### Picking one of the crystals that contain phosphorus by its shear modulus

Which crystal should we pick? The candidates are 10 crystals that contain phosphorus. The goal is a shear modulus of 103.19 GPa, within 3.00 GPa. We compute the shear modulus of each candidate separately, with PET-OMAD-S in UPET.

Before we start, here is the mean nearest-neighbour distance of each candidate, taken from earlier calculations.

<table>
<tr><th>candidate</th><th>structure</th><th>mean nearest-neighbour distance (Å)</th></tr>
<tr><td>Ga3AsP2</td><td>P3m1</td><td>2.3670</td></tr>
<tr><td>AlGa2AsP2</td><td>Imm2</td><td>2.3709</td></tr>
<tr><td>Li2TaPO6</td><td>P4/m</td><td>1.8732</td></tr>
<tr><td>In8AsP7</td><td>Fmm2</td><td>2.5494</td></tr>
<tr><td>Ga3SbP2</td><td>I-4m2</td><td>2.4192</td></tr>
<tr><td>Na2Mg3P2S</td><td>P4/mmm</td><td>2.6136</td></tr>
<tr><td>Nb2As3P</td><td>Cm</td><td>2.5737</td></tr>
<tr><td>OsP4</td><td>P2_1/c</td><td>2.2166</td></tr>
<tr><td>Ca6AsP2I3</td><td>C2/m</td><td>2.9502</td></tr>
<tr><td>SrCaCd4P4</td><td>C2/m</td><td>2.6800</td></tr>
</table>

We can use a trend seen in crystals that contain phosphorus. Those with a larger mean nearest-neighbour distance mostly have a lower shear modulus.

Candidate one is Nb2As3P, with a result of 72.80 GPa. Since the value is too low, a crystal with a smaller mean nearest-neighbour distance is chosen next. This is Ga3AsP2, with 2.3670 Å, and it gives 42.34 GPa. The result for Ga3AsP2 moved away from the target. This goes against the rule of thumb. So the mean nearest-neighbour distance is not all that counts. We carry on. With the result below the target, the search moved to Li2TaPO6, whose mean nearest-neighbour distance is smaller at 1.8732 Å, and obtained 133.00 GPa. Above the target, so the next candidate should have a larger mean nearest-neighbour distance. OsP4, at 2.2166 Å, gives 101.19 GPa. That is our crystal. In total we made four runs.